# How the strain along [001] under uniaxial stress must be set to reach the wanted mean nearest-neighbour distance in WSi2 (I4/mmm)

We seek the strain along [001] under uniaxial stress at which WSi2 (I4/mmm) has a mean nearest-neighbour distance of 2.5487 Å (tolerance 0.0030 Å). The mean nearest-neighbour distance is calculated with PBEsol, using VASP 6.6.1. Calculations can only be run at the following settings: -2, -1, 0, +1 and +2 %.

The first run, at +1 %, gives 2.6118 Å. The value so far is too high. Since stretching a crystal usually moves its atoms apart, the next setting to try is 0 %, which gives 2.5964 Å. Linearly, the target would lie at about -3.1 %. The closest setting available is -2 %. It gives 2.5477 Å. The result agrees with the target of 2.5487 Å within the tolerance, so no further runs are needed.

Below is a summary of every run, listed in the order in which it was done.

<table>
<tr><th>strain (%)</th><th>mean nearest-neighbour distance (Å)</th></tr>
<tr><td>1</td><td>2.6118</td></tr>
<tr><td>0</td><td>2.5964</td></tr>
<tr><td>-2</td><td>2.5477</td></tr>
</table>